Finding a crystal with a given density among crystals of space group P3m1 that contain carbon

Goal: a density of 6.99 g/cm³ (tolerance 0.20 g/cm³) among 11 crystals of space group P3m1 that contain carbon. Method: rev-vdW-DF2 in Quantum ESPRESSO 7.5, one candidate per run. The table below lists the mean atomic mass of each candidate, which was already known.

```
candidate    mean atomic mass (u)
SiGe5C2                      51.9
ZrPbCO                       81.6
Ge5PbC2                      74.3
HfPbCO                      103.4
Si4GeC3                      27.6
GePb6C5                     114.7
SiGe2C                       46.3
Si3Ge2Sn3C4                  52.8
GeSn2C3                      57.7
SiC                          20.0
TiPbCO                       70.8
```

Earlier results for crystals of space group P3m1 that contain carbon link the two properties: a higher mean atomic mass mostly means a higher density. I pick the candidate accordingly. I began with SiC, whose density I calculated as 3.00 g/cm³. To bring the value up, I picked Ge5PbC2, with a higher mean atomic mass (74.3 u), and got 6.86 g/cm³. This crystal is the one I was looking for.